We are looking for a crystal among 13 crystals of space group I-42m whose density is 4.40 g/cm³, to within 0.10 g/cm³. Each candidate is calculated with PET-OMAD-S in UPET 0.3.1, one after the other. The mean atomic mass is already known for each candidate and is listed in the table below.

```json
[
  {"candidate": "Cu2HgSiTe4", "mean atomic mass (u)": 108},
  {"candidate": "Mg2GaAgTe4", "mean atomic mass (u)": 92},
  {"candidate": "Hf4SiGe3S4", "mean atomic mass (u)": 91},
  {"candidate": "GaInTl2Se4", "mean atomic mass (u)": 114},
  {"candidate": "ZrTi3O8", "mean atomic mass (u)": 30},
  {"candidate": "Ga4SbAs3", "mean atomic mass (u)": 78},
  {"candidate": "CdCu2SnTe4", "mean atomic mass (u)": 109},
  {"candidate": "ZrZnCu2S4", "mean atomic mass (u)": 51},
  {"candidate": "AlIn3As4", "mean atomic mass (u)": 84},
  {"candidate": "AlGaIn2N4", "mean atomic mass (u)": 48},
  {"candidate": "In4As3P", "mean atomic mass (u)": 89},
  {"candidate": "GaAl3As4", "mean atomic mass (u)": 56},
  {"candidate": "Ga4As3P", "mean atomic mass (u)": 67}
]
```

Within crystals of space group I-42m, earlier results link a higher mean atomic mass to a higher density in most cases. This relation shapes the choice of candidates.

1. The first candidate is GaInTl2Se4, and its density comes out as 7.18 g/cm³.
2. That is too high, so the next candidate should have a lower mean atomic mass. We chose ZrZnCu2S4, whose mean atomic mass is 51 u, and it gives 4.43 g/cm³.

This is within the tolerance, so this crystal is the one sought.